Goal: the biaxial strain in the (010) plane at which the volume per atom of SnPb5Se6 (P2/m) reaches 28.88 Å³, within 0.04 Å³. Calculations with r2SCAN in VASP answer this. The available settings are limited to -0.8, 0, +0.8 and +1.6 %.

At 0 %, the first run gives 29.13 Å³. The value so far is too high. Since stretching a crystal usually gives it more volume, the next run used -0.8 %, which gave 28.86 Å³. That lies within tolerance of the target of 28.88 Å³. The search ends after two runs.